# Which share of F replaced by Cl gives CsF (rock salt) the wanted longitudinal speed of sound

I looked for the share of F replaced by Cl that gives CsF (rock salt) a longitudinal speed of sound of 2.651 km/s, allowing 0.010 km/s either way. The calculations use PBEsol in VASP. The available runs cover 0, 25, 50, 75 and 100 % and nothing in between.

The first run, at 0 %, gives 2.916 km/s. My first run used a setting at one end of the available range, and the value came out too high. That left only the settings on one side. I ran 50 % next, and it gave 2.720 km/s. A linear estimate gives about 68 %. The nearest available setting is 75 %, and there the value is 2.683 km/s. The linear estimate from the last two points is 97 %. I take 100 % as the nearest available setting. It gives 2.647 km/s. This result meets the target within the tolerance, and four runs were enough.